Finding the pressure that gives NaAuC2N2 (R-3) a chosen band gap

For NaAuC2N2 (R-3), the band gap should reach 1.198 eV, within 0.070 eV. The pressure needed is found with r2SCAN in VASP. Calculations are available only at 0, 2.5, 5, 7.5 and 10 GPa.

The first run, at 0 GPa, gives 1.754 eV. At the first setting, which lies at one end of those available, the value is too high. It follows that the next candidate is 5 GPa. This run gives 0.864 eV.

A linear estimate from the last two runs puts the target near 3.1 GPa. The closest available setting is 2.5 GPa, which gives 1.225 eV. The target is reached at 2.5 GPa, where the value is 1.225 eV.